# Adjusting the share of Mn replaced by Fe to reach a set lattice parameter a in Mn3Co2Ni7 (P2/m)

The aim was to find the share of Mn replaced by Fe for which Mn3Co2Ni7 (P2/m) has a lattice parameter a of 5.0322 Å, to a tolerance of 0.0020 Å. Calculations were carried out with r2SCAN in the unnamed plane-wave code. Runs are available at 0, 33.3, 66.7 and 100 % and at no other settings.

At 66.7 %, the initial run gave a value of 4.9993 Å. The result lies below the target. To establish the trend, a second point was calculated at 100 %, giving 4.9861 Å. Since the change was in the wrong direction, the next run was placed on the other side, at 0 %, which yielded 5.0315 Å. The result is within the tolerance, and no further runs were needed. In total the search took three runs.